This search covers 10 crystals that contain aluminium. The aim is a minimum direct gap of 3.29 eV, within 0.10 eV, calculated with r2SCAN in GPAW, one crystal after another. We take structures that were relaxed beforehand with PBE, not with the method of these calculations. The mean atomic mass is already known for every candidate:

| candidate | structure | mean atomic mass (u) |
|---|---|---|
| AlGa2As2P | Imm2 | 57.87 |
| AlGa7As5P3 | Cm | 61.41 |
| GaAlP2 | P3m1 | 39.66 |
| AlBAs2 | P3m1 | 46.91 |
| Al2Ga5InAs8 | Cm | 69.80 |
| AlGaB2N4 | P3m1 | 21.79 |
| Al2GaBN4 | Pm | 23.82 |
| TaAlO4 | P-4m2 | 45.32 |
| VAlC2 | R3m | 25.49 |
| YAl3B2N6 | P3m1 | 22.96 |

Earlier results for crystals that contain aluminium show that those with a higher mean atomic mass mostly have a smaller minimum direct gap. This guides the choice of candidates.

We start with AlBAs2 and get 0.47 eV. Too low. We pick AlGaB2N4 with a lower mean atomic mass of 21.79 u and obtain 4.18 eV. From the last two results, a straight line places the target at a mean atomic mass of about 27.82 u. VAlC2, with 25.49 u, lies closest and yields 1.63 eV. The linear estimate from the last two results points to a mean atomic mass near 23.08 u. The closest remaining candidate is YAl3B2N6, at 22.96 u. Result: 2.89 eV. The search stops here after four runs. The results so far and the search rule put the wanted mean atomic mass between 21.79 u and 22.96 u, but none of the untried candidates falls in that range. The closest result is 2.89 eV for YAl3B2N6.